### Searching among crystals that contain hafnium for a wanted formation energy

I tried to identify which of 10 crystals that contain hafnium has a formation energy matching -0.49 eV/atom within 0.10 eV/atom. For this I ran PBEsol calculations in VASP 6.6.1, one candidate at a time.

The following table shows the mean nearest-neighbour distance of the candidates, as known from earlier calculations.

```
candidate    structure  mean nearest-neighbour distance (Å)
Hf4SiGe3S4       I-42m                                 2.61
ZrHfTiSnO8        C222                                 2.01
HfW2CN2           P3m1                                 2.16
Hf2TiC2N         P-3m1                                 2.23
HfVRe             Imma                                 2.72
Hf6CoNi3Si6         Cm                                 2.43
Hf2W              Cmmm                                 2.81
BaHf2PbS6       P4/mmm                                 2.66
BaCaZrHfO6          Pm                                 2.14
ZrHf2SiO8        P-42m                                 1.90
```

Earlier results for crystals that contain hafnium show that those with a larger mean nearest-neighbour distance mostly have a higher formation energy. I used this to guide my choice.

For BaHf2PbS6, the first candidate, I got a formation energy of -1.41 eV/atom.

The value was too low. I therefore picked Hf2W, with a larger mean nearest-neighbour distance of 2.81 Å, and got 0.16 eV/atom.

I drew a straight line through my last two results, which reaches the target at a mean nearest-neighbour distance of roughly 2.75 Å. I therefore chose HfVRe, whose mean nearest-neighbour distance is 2.72 Å, and got -0.41 eV/atom.

This crystal is the one I was looking for, so the search ended there.